# Finding a crystal with a chosen work function among films that contain germanium

Among 11 films that contain germanium, we look for a work function of 4.0 eV. Anything within 0.1 eV will do. The work function comes from PBEsol calculations in the unnamed code, done for one candidate after another.

From earlier calculations, we have the following values of mean nearest-neighbour distance.

| candidate | crystal structure | film | mean nearest-neighbour distance (Å) |
|---|---|---|---|
| Si2Ge3Pb(010) | Imm2 | 18.3 Å | 2.4587 |
| WSiGe(0001) | P3_212 | 8.9 Å | 2.4994 |
| RhGe(001) | P2_13 | 4.8 Å | 2.4622 |
| Ni2SiGe(100) | P2_1 | 4.6 Å | 2.3281 |
| Th5Ge2Pb3(11-20) | – | 9 Å, Ge at the surface | 3.1482 |
| Ge3Se5S(110) | – | 7 Å, S at the surface | 2.3843 |
| Zr6GeBi2(10-10) | P-62m | 6.6 Å | 2.7906 |
| ZrPtGe2(010) | Pmn2_1 | 6.2 Å | 2.5954 |
| Al5Ru3Ge(10-10) | – | 15 Å, Ge at the surface | 2.5155 |
| Ge2Pb3Te5(11-20) | – | 11 Å, Ge at the surface | 3.0190 |
| PdPtSiGe(110) | Pmc2_1 | 9.3 Å | 2.4405 |

We can use a trend seen in films that contain germanium. Those with a larger mean nearest-neighbour distance mostly have a smaller work function.

We start with Al5Ru3Ge(10-10). The result is 4.6 eV.

Too high, so the next pick has a larger mean nearest-neighbour distance. That is Zr6GeBi2(10-10), at 2.7906 Å, and it comes out at 3.8 eV.

To bring the value up, the next candidate has a smaller mean nearest-neighbour distance: ZrPtGe2(010) (2.5954 Å). The result is 4.0 eV.

This crystal meets the target, 4.0 eV, and we stop after three runs.